Biaxial strain in the (11-20) plane needed for a given strain normal to the plane of ZnS (wurtzite)

For ZnS (wurtzite), the biaxial strain in the (11-20) plane is adjusted until the strain normal to the plane comes to 2.165 %, within 0.300 %. The strain normal to the plane is calculated with PBEsol in GPAW. Runs are available only at -3, -1.5, +1.5 and +3 %.

Starting at +1.5 %, the calculation gives -1.192 %. So far the result is too low. Because a crystal that is stretched in a plane usually gets thinner across it, the search moved to -3 %. That run gave 2.871 %. The target falls between the values at -3 % and +1.5 %. A run at -1.5 % gives 1.346 %. No available setting reaches 2.165 % within the tolerance. The bracketing neighbours are -3 % and -1.5 %. The closest result is 2.871 %, from -3 %. A straight line through both results crosses the target at roughly -2.3 %.